**Searching crystals that contain aluminium for a specified band gap**

Among 13 crystals that contain aluminium, one with a band gap of 2.36 eV to within 0.10 eV is sought. Candidates are calculated one after another, using LDA in FLEUR. Before these calculations, all structures were relaxed with PBEsol. The table below gives the known mean atomic mass of every candidate.

```
candidate	mean atomic mass (u)
AlGaB2N4 (Amm2)	21.79
AlIn3N4 (P3m1)	53.43
CaAl2S4 (spinel)	31.75
Al2InSb3 (Imm2)	89.01
AlCu (CsCl type)	45.26
Sc2AlN3 (C2/c)	26.49
ScAl2InN4 (Imma)	33.72
Al4CoNiIr2 (I4mm)	76.25
Al2NiRh (P4/mmm)	53.89
Ti2AlRu (Heusler)	55.95
AlGaO3 (R3c)	28.94
Al8CoCu3 (C2)	38.79
AlInO2 (R-3m)	43.45
```

Among crystals that contain aluminium, a higher mean atomic mass has in earlier results mostly gone with a smaller band gap, and the choice is made accordingly.

1. AlGaO3 is calculated first. Its band gap is 3.87 eV.
2. The result is too high. The next candidate therefore has a higher mean atomic mass: AlIn3N4, at 53.43 u, which gives 0.27 eV.
3. A linear estimate from the last two results puts the target near a mean atomic mass of 39.21 u. The nearest remaining candidate is Al8CoCu3 (38.79 u), which yields 0.00 eV.
4. Contrary to expectation from the mean atomic mass, the result for Al8CoCu3 is further from the target. The search proceeds with the remaining candidates. Since the value falls short of the target, the search moves to a lower mean atomic mass and takes CaAl2S4 (31.75 u). Its result is 2.29 eV.

This meets the target within the tolerance, and the crystal sought is thus identified.